The task in this entry is to find the pressure at which the density of CsBr (rock salt) comes to 4.28 g/cm³, with a tolerance of 0.03 g/cm³. I use PBEsol in ABINIT. For this question I am restricted to runs at 0, 1, 2 and 3 GPa.

I start at 1 GPa and obtain 4.06 g/cm³. Because pressure raises the density, a value that is too low tells me which side to search. I choose 2 GPa and obtain 4.27 g/cm³. This result lies close enough to 4.28 g/cm³, and the search ends after two runs.